### The electron affinity across sheets that contain tungsten: looking for a given value

Among 8 sheets that contain tungsten, one with an electron affinity of 4.050 eV is wanted. Results within 0.020 eV count as a match. The electron affinity comes from r2SCAN+D3(BJ) calculations in VASP 6.6.1, done for one candidate after another. The table below lists the mean nearest-neighbour distance of each candidate. These values come from earlier calculations.

```json
[
  {"candidate": "W2SeS3", "form": "2 layers", "mean nearest-neighbour distance (Å)": 2.424},
  {"candidate": "WMoS4", "form": "single layer", "mean nearest-neighbour distance (Å)": 2.402},
  {"candidate": "W2TeS3", "form": "2 layers", "mean nearest-neighbour distance (Å)": 2.454},
  {"candidate": "W3MoS8", "form": "single layer", "mean nearest-neighbour distance (Å)": 2.404},
  {"candidate": "W2Se3S", "form": "single layer", "mean nearest-neighbour distance (Å)": 2.468},
  {"candidate": "WMo2Se6", "form": "single layer", "mean nearest-neighbour distance (Å)": 2.527},
  {"candidate": "WS2", "form": "2 layers", "mean nearest-neighbour distance (Å)": 2.406},
  {"candidate": "W2MoS6", "form": "single layer", "mean nearest-neighbour distance (Å)": 2.404}
]
```

Among sheets that contain tungsten, a larger mean nearest-neighbour distance mostly goes with a smaller electron affinity. This is known from earlier results. It helps us choose the next candidate.

The search begins with WS2. Its electron affinity is 3.923 eV.

This is too low. The next choice is WMoS4, which has a smaller mean nearest-neighbour distance of 2.402 Å. Its result is 4.168 eV.

This result is too high. So the next candidate should have a larger mean nearest-neighbour distance. I chose W3MoS8, with a mean nearest-neighbour distance of 2.404 Å. It gives 4.061 eV.

The result lies within the tolerance. This crystal is the answer, found after three runs.